### The biaxial strain in the (110) plane at which CdGeP2 (I-42d) reaches a target onset of strong absorption

For CdGeP2 (I-42d), we search for the biaxial strain in the (110) plane at which the onset of strong absorption equals 2.64 eV within 0.01 eV. All runs use HSE06 in VASP. Only 0, +0.8, +1.6 and +2.4 % are available as settings for the runs.

We start at +1.6 % and obtain 2.53 eV. The result lies below the target. To find the direction, we run at +0.8 %, which yields 2.59 eV. The linear estimate from the last two runs points to about +0.13 %. We run at 0 %, the closest available setting, and obtain 2.64 eV. The result meets the target 2.64 eV within the tolerance, and we stop here after three runs.